## Matching a prescribed longitudinal speed of sound within crystals that contain hafnium

Which of 15 crystals that contain hafnium has a longitudinal speed of sound of 4.589 km/s, to within 0.090 km/s? The longitudinal speed of sound is obtained candidate by candidate from PET-MAD-S 1.6 calculations in UPET 0.3.1. Earlier calculations give the mean nearest-neighbour distance of each candidate, as listed in the following table.

| candidate | structure | mean nearest-neighbour distance (Å) |
|---|---|---|
| HfW2MoSi5 | Cm | 2.56 |
| Zr2Hf3N5 | R-3m | 2.26 |
| Hf2MoN3 | P-3m1 | 2.21 |
| HfRhSi | P-62m | 2.56 |
| Hf3As4 | C2/m | 2.64 |
| Hf4Si3Ge | P2/m | 2.70 |
| HfNbO4 | Pc | 2.06 |
| HfTa2C3 | Immm | 2.24 |
| Hf2AsP | P6_3/mmc | 2.61 |
| HfTiTaN3 | P3m1 | 2.18 |
| HfW3N4 | C2/m | 2.18 |
| Hf2NbMoN4 | P-6m2 | 2.21 |
| HfTeF2 | P4/mmm | 2.25 |
| ZrHfNb2N4 | P-6m2 | 2.23 |
| Zr5HfN4 | Pm | 2.28 |

Among crystals that contain hafnium, a larger mean nearest-neighbour distance has in earlier results mostly gone together with a lower longitudinal speed of sound, and the selection follows this relation. HfW2MoSi5 is taken first and gives 5.674 km/s. Since the result is too high, Hf4Si3Ge is chosen next for its larger mean nearest-neighbour distance (2.70 Å). Its calculation yields 4.164 km/s. Following a straight line through the two most recent results leads to a mean nearest-neighbour distance near 2.66 Å. The next candidate is therefore Hf3As4, at 2.64 Å, giving 4.294 km/s. A result below the target calls for a crystal with a smaller mean nearest-neighbour distance. The next candidate, Hf2AsP (2.61 Å), gives 4.905 km/s. The search ended without a match. The results so far and the rule that guided the search place the wanted crystal at a mean nearest-neighbour distance between 2.61 Å and 2.64 Å, but none of the untried candidates lies in that range. The closest result was that of Hf3As4, at 4.294 km/s.